We look for the biaxial strain in the (001) plane at which Na2PtO2 (Immm) has a mean nearest-neighbour distance of 2.1272 Å, within 0.0030 Å, and run PET-OMAD-S calculations in UPET 0.3.1 to find it. We pick the answer from -2.4, -1.2, 0, +1.2 and +2.4 %, because those are the only settings we can run.

We begin with 0 %, which gives 2.1554 Å. With the value too high, we turn to -1.2 %, because stretching a crystal usually moves its atoms apart. This run gives 2.1434 Å. The linear estimate from the last two runs points to about -2.8 %, so we run the nearest setting, -2.4 %, and get 2.1285 Å. With this result inside the tolerance, the search is complete.